For Al5GaN6 (P3m1), I searched for the biaxial strain in the (0001) plane that sets its density to 3.856 g/cm³, within 0.010 g/cm³, using PET-OMat-S+D3(BJ) in UPET. I could only run the calculations at -4.5, -3, -1.5 and 0 %, so the answer has to come from those settings.

I began with -3 %, which gives 3.949 g/cm³. So far the value was too high. It is well established that stretching a crystal usually lowers its density, so the next setting to try was -1.5 %, and it gave 3.860 g/cm³. That is close enough to the target of 3.856 g/cm³, so the search ends after two runs.